Search among crystals that contain niobium for a target maximum zone-centre phonon frequency without LO shift

A crystal with a maximum zone-centre phonon frequency without LO shift of 382.53 cm⁻¹, within 20.00 cm⁻¹, is sought among 11 crystals that contain niobium. One candidate at a time is calculated with HSE06 in the unnamed code. We list the volume per atom of the candidates in the table below. The values are taken from earlier calculations.

| candidate | structure | volume per atom (Å³) |
|---|---|---|
| NbPt2 | I4/mmm | 16.047 |
| Nb4Se3S | P-6m2 | 17.000 |
| TaNb2Mo3 | P4/mmm | 16.459 |
| Nb2Al3Pt | P6_3/mmc | 15.486 |
| NbSi2 | Fddd | 14.536 |
| Sc2TaNbO8 | P2 | 11.591 |
| Nb2V3Mo | R-3m | 15.352 |
| NbC | WC type | 11.400 |
| NbGaN2 | P3m1 | 12.380 |
| NbZnAu6 | P4/mmm | 17.369 |
| Ti7NbC4 | R3m | 13.285 |

Among crystals that contain niobium, a larger volume per atom mostly goes with a lower maximum zone-centre phonon frequency without LO shift. This is known from earlier results. We use it to choose the next candidate.

For Ti7NbC4, the first candidate, the maximum zone-centre phonon frequency without LO shift is 750.33 cm⁻¹.

Since the value is too high, Nb4Se3S is taken next for its larger volume per atom of 17.000 Å³. The result is 380.95 cm⁻¹.

This crystal is the one that was sought. Its value matches the target of 382.53 cm⁻¹ within the tolerance.